For Ba2LaTaO6 (R-3), we want the pressure that gives a lattice parameter c of 14.949 Å within 0.040 Å. Calculations with PBE in VASP settle this. Runs are possible only at the following settings: 0, 4, 8 and 16 GPa.

The first run, at 16 GPa, gives 14.213 Å. Because pressure usually shortens the lattice parameters, a value that is too low calls for 8 GPa next. This run gives 14.556 Å. A linear estimate from the last two runs puts the target near −1.2 GPa. We run at 0 GPa, the closest setting available, and get 14.943 Å. This is within the tolerance, so the search ends here.